For SrIBr (P4/nmm), the minimum direct gap depends on pressure. The aim is a value of 3.19 eV, within 0.01 eV. The calculations are done with PBE in VASP. The settings at which a calculation may be performed are restricted to 0, 0.5, 1 and 1.5 GPa.

Start at 0 GPa. The result is 3.27 eV. The first value was too high. It came from a setting at the end of the range. Every other setting lies on the same side. We try 0.5 GPa and get 3.23 eV. Draw a straight line through the last two results. It meets the target near 1.00 GPa. The closest setting is 1 GPa, which gives 3.19 eV. This is within the tolerance. The search ends here.